Calculations with PBEsol in Quantum ESPRESSO 7.5 seek the biaxial strain in the (001) plane at which the band gap of GaIn3N4 (C2/m) equals 0.33 eV, within 0.01 eV. Runs can be made at -1.6, -0.8, 0 and +0.8 % only.

The first run, at 0 %, gives 0.28 eV. This falls short of the target. A second run is needed to find the direction. At −1.6 %, the value is 0.38 eV. A linear estimate from the last two runs puts the target near −0.80 %. The closest setting is −0.8 %, which gives 0.34 eV. The value is within the tolerance of the target, so the search stopped.

All runs are given in the following table. They appear in the order in which they were made.

| strain (%) | band gap (eV) |
|---|---|
| 0 | 0.28 |
| −1.6 | 0.38 |
| −0.8 | 0.34 |